Among 12 crystals that contain vanadium, I looked for one with a formation energy of -0.90 eV/atom within 0.05 eV/atom, calculating the formation energy with r2SCAN in the unnamed plane-wave code for one candidate at a time.

From earlier calculations, I compiled the volume per atom of all candidates, as listed below.

| candidate | volume per atom (Å³) |
|---|---|
| Nb2VCN2 (I4/mmm) | 10.41 |
| Ti2VCN2 (I4mm) | 9.38 |
| V2Pd (P4/nmm) | 13.80 |
| VWN (R3m) | 11.25 |
| HfTiV2Zn12 (I4/mmm) | 14.40 |
| TaVS5 (Cmmm) | 31.60 |
| V4In2BO (P-3m1) | 13.88 |
| Ta5V3N8 (Amm2) | 9.89 |
| VPd2 (Immm) | 14.11 |
| HfVN2 (Pmmn) | 10.07 |
| VGeS4 (I4_1md) | 19.00 |
| NbV2Si6 (C222) | 13.25 |

I chose candidates using a trend seen in earlier results for crystals that contain vanadium: those with a larger volume per atom mostly also have a higher formation energy.

I began with NbV2Si6 and found a formation energy of -0.46 eV/atom. That is too high. Moving to a smaller volume per atom, I calculated Ti2VCN2, whose volume per atom is 9.38 Å³, and found -1.42 eV/atom. Drawing a straight line through the two most recent points, I expect the target at a volume per atom of roughly 11.48 Å³. I therefore calculated VWN, whose volume per atom of 11.25 Å³ is the closest left, and obtained -0.54 eV/atom. A straight line through the last two results puts the target at a volume per atom of about 10.48 Å³. Of the remaining candidates, Nb2VCN2 (I4/mmm) comes closest, at 10.41 Å³, and it gave -0.97 eV/atom. The search did not yield a crystal with the target value of -0.90 eV/atom. From the trend in my results and the rule I followed, the volume per atom of such a crystal should lie between 10.41 Å³ and 11.25 Å³, but no candidate that I have not yet computed falls there. The closest was Nb2VCN2 (I4/mmm), with -0.97 eV/atom.